**Log: screening crystals of four elements by effective electron mass**

Goal: among 13 crystals of four elements, one with an effective electron mass of 0.56 mₑ, within 0.02 mₑ. I run LDA in VASP on the candidates one after the other.

Here is the minimum direct gap of each candidate, as known from earlier work:

| candidate | structure | minimum direct gap (eV) |
|---|---|---|
| KLaZr2O6 | P4/mmm | 3.14 |
| La2Ti3Ag2O10 | I4/mmm | 1.85 |
| RbPbI2Br | Pmmm | 1.94 |
| ZnGa2Se2S2 | Cmm2 | 1.34 |
| La2HfPbO6 | P2_1/c | 2.66 |
| AlGa6InAs8 | I-42m | 0.53 |
| CaZnSeS | P3m1 | 1.76 |
| Sc3AlInN5 | R3m | 1.51 |
| Mg2ZrHfO6 | P4/mmm | 1.00 |
| ZnIn2Se2S2 | Cmm2 | 0.95 |
| Zn3TeSeS | Imm2 | 1.07 |
| Y6ScInN8 | C2/m | 0.63 |
| ZnGe2SnO7 | C2 | 2.19 |

Previous results for crystals of four elements link a larger minimum direct gap with a larger effective electron mass in most cases, and I choose the next candidate with that in mind.

I started with Zn3TeSeS and got 0.11 mₑ. The result is below the target, so I picked ZnGe2SnO7, with a larger minimum direct gap of 2.19 eV. Result: 0.25 mₑ. Too low. I moved to KLaZr2O6, whose minimum direct gap is larger (3.14 eV), and got 0.55 mₑ. This is within tolerance, so the search ends here after three runs.